Computational search for a given minimum direct gap in films with (100) faces

The search concerns which of 17 films with (100) faces has a minimum direct gap of 1.141 eV to within 0.200 eV. Candidates are evaluated one by one using r2SCAN in the unnamed code.

For each candidate, the mean nearest-neighbour distance obtained in earlier calculations is summarised in the table below.

| candidate | crystal structure | film | mean nearest-neighbour distance (Å) |
|---|---|---|---|
| Sc3Al2N5(100) | C2/m | 10.4 Å | 2.026 |
| GaAlAs2(100) | Pmn2_1 | 10.1 Å | 2.437 |
| GaIn3Te4(100) | I-42m | 8.3 Å | 2.849 |
| TiWO5(100) | Pmn2_1 | 3.8 Å | 1.771 |
| SrCu2O3(100) | Cmmm | 7.8 Å | 1.981 |
| GeO2(100) | rutile | 6.6 Å | 1.836 |
| TiSiO4(100) | Cmmm | 9.4 Å | 1.774 |
| Ag3PSe4(100) | Pmn2_1 | 11.8 Å | 2.363 |
| YSc4N5(100) | C2/m | 14.1 Å | 2.150 |
| Ba6Sn3Pb3Se4O14(100) | – | 9 Å, Se at the surface | 2.254 |
| ZnO(100) | – | 11 Å, Zn at the surface | 1.899 |
| CdAg2SiS4(100) | I-42m | 11.0 Å | 2.248 |
| AlGaTeO6(100) | P-42_1m | 6.9 Å | 1.863 |
| Ga3As2P(100) | I-4m2 | 8.0 Å | 2.385 |
| LiSiNO(100) | Pca2_1 | 7.9 Å | 1.681 |
| ScPO4(100) | I-4 | 11.4 Å | 1.592 |
| SiGeO4(100) | P2_1 | 4.3 Å | 1.641 |

Earlier results for films with (100) faces show that a larger mean nearest-neighbour distance mostly goes with a smaller minimum direct gap, and this trend is used to guide the choice of candidates.

For Ag3PSe4(100), chosen as the starting candidate, the minimum direct gap is found to be 1.389 eV.

The value exceeds the target, so a candidate with a larger mean nearest-neighbour distance is chosen. For GaAlAs2(100) (2.437 Å), 1.133 eV is obtained.

This result is within the tolerance, so this crystal was identified as the one sought.